# Exercise: setting the band gap of SrTi2PbO6 (P4mm) by changing the pressure

We want to know at which pressure the band gap of SrTi2PbO6 (P4mm) comes to 1.57 eV, allowing 0.01 eV either way. PBE calculations in GPAW will tell us. Keep in mind that runs exist for 0, 2.5, 5 and 7.5 GPa only.

At 0 GPa, the first calculation gives 1.67 eV.

With 5 GPa, the next run gives 1.57 eV. This is the only direction left, because the first run used the last setting at one end of the range and its value was too high.

That meets the target of 1.57 eV within the tolerance, and the search ends.